**Minimum direct gap across crystals that contain indium: locating a target value**

The search covers 14 crystals that contain indium, looking for a minimum direct gap of 0.270 eV with a tolerance of 0.060 eV. Each candidate is calculated separately with PBE+D3 in SIESTA.

The table gives the known mean atomic mass of every candidate.

| candidate | mean atomic mass (u) |
|---|---|
| In2O3 (R-3c) | 56 |
| AlGaInP3 (Cm) | 51 |
| In3BP4 (P-43m) | 60 |
| GaIn3P4 (P-43m) | 67 |
| AlGa2InP4 (P3m1) | 51 |
| Ga2In3AsP4 (R3m) | 68 |
| Ba3In2Se3O3 (Imm2) | 84 |
| AlInP2 (R3m) | 51 |
| In2SeS (P-6m2) | 85 |
| Al3InAs2P2 (R3m) | 51 |
| Al2InAsP2 (I-4m2) | 51 |
| InAgTeS (I2_12_12_1) | 96 |
| GaInSe2 (P-6m2) | 86 |
| Zn3In2S6 (P3m1) | 56 |

Earlier results for crystals that contain indium show that those with a higher mean atomic mass mostly have a smaller minimum direct gap, and this guides the choice of candidates. Calculation starts with In2O3, whose minimum direct gap comes out at 0.941 eV. The next candidate, Ga2In3AsP4, has a higher mean atomic mass of 68 u, chosen because the last result was too high. Its result is 0.410 eV. A value that is too high calls for a higher mean atomic mass, so Ba3In2Se3O3, whose mean atomic mass is 84 u, is calculated next, giving 0.356 eV. With the result above the target, the search moves to a higher mean atomic mass and takes GaInSe2 (86 u), which gives 0.297 eV. This is the crystal that matches 0.270 eV, found after four runs.